Calculations with AM05 in VASP 6.6.1 are used to find the share of La replaced by Lu at which LaAlO3 (cubic perovskite) has a band gap of 3.031 eV, to within 0.020 eV. Structures relaxed previously with HSE06 were used for these calculations. Calculations are available for 0, 25, 50, 75 and 100 % only.

The search is started at 0 %, which gives 3.461 eV. Since the value at the extreme setting was already too high, the search is limited to the settings on one side. 25 % is tried next and gives 3.355 eV. The change was in the right direction but too small. A run further on, at 75 %, gives 3.135 eV. Linear estimation from the last two results gives about 99 %. At 100 %, the nearest setting available, 3.023 eV is obtained. With this, the tolerance is satisfied. In total, four runs were made.